Among crystals of space group R3m, a crystal with the right volume per atom

Which of 11 crystals of space group R3m has a volume per atom of 29.475 Å³, within 0.500 Å³? To find out, the volume per atom is calculated with PBEsol in Quantum ESPRESSO 7.5, one candidate at a time. The mean atomic mass of all candidates is already available and is shown below.

```
candidate   mean atomic mass (u)
ZnGaPS                     49.53
Mg4Zn3O7                   28.95
Ge5Te4Se                   95.25
Si7C                       26.08
AlBSbN                     43.39
AlGaAsP                    50.65
InBSbAs                    80.58
KHO                        18.70
HfTi2Nb2N5                 53.01
Ca2BrF3                    36.18
GaBSbP                     58.32
```

The choice is guided by a trend seen in earlier results for crystals of space group R3m: those with a higher mean atomic mass mostly have a larger volume per atom as well. The calculation begins with Si7C and returns 17.509 Å³. Since the value is below the target, the search moves to a crystal with a higher mean atomic mass, namely InBSbAs (80.58 u), which gives 20.755 Å³. The result falls short, which calls for a crystal with a higher mean atomic mass. The choice falls on Ge5Te4Se, at 95.25 u, and the calculation gives 29.138 Å³. The result sits close enough to the target to settle the matter, and the search ends with this crystal after three runs.